The share of Ge replaced by C is sought at which SiGe (Pm) has a lattice parameter b of 3.095 Å, within 0.050 Å, using calculations with PET-MAD-S 1.6 in UPET. Runs could be performed at 0, 12.5, 50, 87.5 and 100 % and at no other settings.

A first calculation at 50 % gives 3.428 Å. With the value too high and only one run so far, a second run at 12.5 % is needed. It yields 3.833 Å. By a linear estimate from the last two runs, the target lies at about 81 %. The nearest setting, 87.5 %, yields 3.118 Å. This falls within the tolerance, which concludes the search.